### Tuning the band gap of ZrSn3S8 (single layer) by strain along the line at right angles to a shortest lattice vector under uniaxial stress

This search looks for the strain along the line at right angles to a shortest lattice vector under uniaxial stress at which the band gap of ZrSn3S8 (single layer) hits 0.80 eV to within 0.01 eV, using PBE as implemented in GPAW. Only -1.5, -0.75, 0, +0.75 and +1.5 % are available as settings for a run.

The first run, at 0 %, gives 0.75 eV. Too low, but one point says nothing about the direction. A second run at +0.75 % gives 0.71 eV. From the last two runs, a straight line predicts the target at roughly -0.94 %. The nearest setting on offer is -0.75 %. It yields 0.80 eV. This is within the tolerance, and the search is complete after three runs.